My goal was to find, among 12 films with (10-10) faces that contain carbon, one whose density of states near the Fermi level comes to 0.76 states/eV per atom within 0.02 states/eV per atom. I ran PBE calculations in GPAW 26.7.0 for one candidate at a time.

The table below lists the mean nearest-neighbour distance of each candidate, which I took from earlier calculations.

\begin{tabular}{lrrr}
\hline
candidate & crystal structure & film & mean nearest-neighbour distance (Å) \\
\hline
Ta2C(10-10) & CdI2 type & 10.8 Å & 2.1620 \\
Ti3CN2(10-10) & P-3m1 & 7.9 Å & 1.9892 \\
MoC(10-10) & NiAs type & 5.0 Å & 2.1037 \\
TiVC2(10-10) & R-3m & 4.3 Å & 1.9659 \\
V2AlC(10-10) & P6\_3/mmc & 7.6 Å & 2.1632 \\
ZrHf2C3(10-10) & P-3m1 & 11.4 Å & 2.2264 \\
RbC8(10-10) & P6/mmm & 17.2 Å & 1.6153 \\
WSiC2(10-10) & P6\_3mc & 8.1 Å & 1.8970 \\
TiMoC2(10-10) & R-3m & 3.5 Å & 2.0427 \\
TaNb2C3(10-10) & P-3m1 & 8.2 Å & 2.0934 \\
TiNbC2(10-10) & R-3m & 5.4 Å & 2.0194 \\
Ta4Nb2C3(10-10) & – & 8 Å, Nb at the surface & 2.1515 \\
\hline
\end{tabular}

For films with (10-10) faces that contain carbon, previous results suggest that a larger mean nearest-neighbour distance tends to mean a higher density of states near the Fermi level, and I picked candidates accordingly.

For TaNb2C3(10-10), my first calculation, I got 0.38 states/eV per atom.

Too low. Next I took V2AlC(10-10), whose mean nearest-neighbour distance is larger (2.1632 Å), and got 0.92 states/eV per atom.

The last two points, on a straight line, suggest a mean nearest-neighbour distance of about 2.1425 Å. Among those left, Ta4Nb2C3(10-10) is nearest with 2.1515 Å. It came out at 0.79 states/eV per atom.

That was too high. I tried MoC(10-10) next, with a mean nearest-neighbour distance of 2.1037 Å, which is smaller, and found 0.77 states/eV per atom.

So this one fits, and I did not need to look further.